The question is which pressure gives Y2O3 (Ia-3) a volume per atom of 14.568 Å³, allowing 0.060 Å³. It is settled by SevenNet-0 calculations in SevenNet 0.13.0. Runs exist for 0, 4, 8 and 12 GPa only.

A first calculation at 0 GPa returns 15.327 Å³. So far the result is too high, and pressure lowers the volume per atom. The search therefore moves to 4 GPa, which gives 14.909 Å³. The last two runs, joined by a straight line, point to roughly 7.3 GPa. 8 GPa is the closest setting available and yields 14.546 Å³. With that, the result lies within the tolerance, and the search stops after three runs.